# Exercise: setting the lattice parameter b of Ag2HgSiTe3O (Cm) by changing the share of Te replaced by Se

Using HSE06 in VASP, we search for the share of Te replaced by Se at which the lattice parameter b of Ag2HgSiTe3O (Cm) equals 8.0713 Å within 0.0300 Å. You can only run the calculation at the following settings: 0, 33.3, 66.7 and 100 %.

Starting at 0 %, we obtain 8.5691 Å. With 66.7 %, the next run gives 8.0540 Å. This is the only direction left, because the first run used the last setting at one end of the range and its value was too high. The target is reached at 66.7 %, with 8.0540 Å. In total, two runs were made.